A search was undertaken among 13 crystals that contain mercury for a mean nearest-neighbour distance of 3.0408 Å, within 0.0300 Å. Candidates are treated individually, with PET-OMat-S in UPET 0.3.1.

For all candidates the mean atomic mass is available in advance. The values are as follows.

| candidate | mean atomic mass (u) |
|---|---|
| MgBe3HgS5 (R3m) | 41.2 |
| HgSn2Te2Se (P3m1) | 128.7 |
| HgPbTe2 (R3m) | 165.7 |
| Mg2Hg2GePb3As8 (C2) | 109.0 |
| ZnAl6Hg (P4/mmm) | 53.5 |
| ZnHgBiI (P3m1) | 150.5 |
| Hg4TeSeS2 (P3m1) | 134.1 |
| LaHg2 (P6/mmm) | 180.0 |
| HgPb2Te3 (Imm2) | 166.3 |
| MgAg2HgAs2S6 (P1) | 65.2 |
| Mg2Hg4Te3S3 (P3m1) | 110.8 |
| Zn2CdHgS4 (Cm) | 71.5 |
| LiAl2HgPd4 (R-3m) | 85.9 |

Among crystals that contain mercury, earlier results indicate that a higher mean atomic mass mostly goes with a larger mean nearest-neighbour distance. The selection of candidates is guided accordingly.

The search started from Mg2Hg2GePb3As8, for which the calculated mean nearest-neighbour distance is 2.6164 Å. The result lies below the target. Accordingly, LaHg2 was selected, whose mean atomic mass of 180.0 u is higher. Its calculation yielded 3.1138 Å. A linear estimate from the last two results suggests a mean atomic mass of roughly 169.6 u. The closest remaining candidate is HgPb2Te3, with 166.3 u, whose calculation yielded 3.0434 Å. The result matches the target of 3.0408 Å, so this is the crystal that was looked for.